I looked for the biaxial strain in the (001) plane that brings the in-plane stress of Si5Sn (P2_1/m) to 1.698 GPa, within 0.300 GPa, using LDA in VASP 6.6.1. Only -2, -1, +1 and +2 % are available as settings for the runs, so intermediate values can't be checked directly.

Starting at -1 %, the result is -1.526 GPa. The current value is too low, and more stretching needs more tensile stress. That makes +2 % the sensible next step. It gave 3.420 GPa. The linear estimate from the last two runs is about +1.0 %. I used the nearest available setting, +1 %, and got 1.744 GPa. This one is inside the tolerance, which ends the search.